Screening palladium-doped crystals for a target gap between filled and empty levels

The question is which of 9 palladium-doped crystals has a gap between filled and empty levels of 2.34 eV, within 0.10 eV. I calculate the gap between filled and empty levels for one candidate at a time with HSE06 in the unnamed plane-wave code. Before starting, I collect the known distance to the site's neighbours of each candidate from earlier calculations in a table.

| candidate | crystal structure | defect | mean distance to neighbours (Å) |
|---|---|---|---|
| SiO2 | P3_221 | Pd-doped, cell of 54 atoms | 1.89 |
| CuPN2 | I-42d | Pd-doped, cell of 64 atoms | 2.20 |
| HfSiO4 | I4_1/amd | Pd-doped, cell of 48 atoms | 1.86 |
| Bi2SeO2 | I4/mmm | Pd-doped, cell of 25 atoms | 2.51 |
| TiO2 | I4_1/amd | Pd-doped, cell of 30 atoms | 1.97 |
| BaNiO3 | P6_3mc | Pd-doped, cell of 30 atoms | 1.98 |
| MgO | rock salt | Pd-doped, cell of 54 atoms | 2.20 |
| AlCuO2 | P6_3/mmc | Pd-doped, cell of 32 atoms | 1.99 |
| ZnTe | wurtzite | Pd-doped, cell of 36 atoms | 2.64 |

Among palladium-doped crystals, a larger distance to the site's neighbours has mostly gone with a smaller gap between filled and empty levels in earlier results. I let this guide my choice. Run 1: Pd-doped BaNiO3, with a gap between filled and empty levels of 3.32 eV. The last value is too high. I continue with Pd-doped CuPN2, whose distance to the site's neighbours of 2.20 Å is larger, and get 2.25 eV. This crystal is the one I was looking for, so the search ends here.